A value of the share of Sb replaced by Bi is looked for at which the lattice parameter a of Sb2S2O (single layer) lies within 0.01 Å of 4.25 Å. The calculations are done in SevenNet 0.13.0 with SevenNet-l3i5. Runs are restricted to a fixed set of settings, namely 0, 25, 50, 75 and 100 %.

The first run is made at 75 %, and a value of 4.19 Å is obtained.

The result is too low, but with only one run it is not known which way the setting should be changed. A second run is therefore made at 25 %, and 4.15 Å is obtained.

The last step went in the wrong direction, so the next run is made on the other side, at 100 %. It gives 4.26 Å.

The target is therefore met within the tolerance, and the search ends here after three runs.

If the runs are interpolated, exactly 4.25 Å would be reached at about 96.4 %.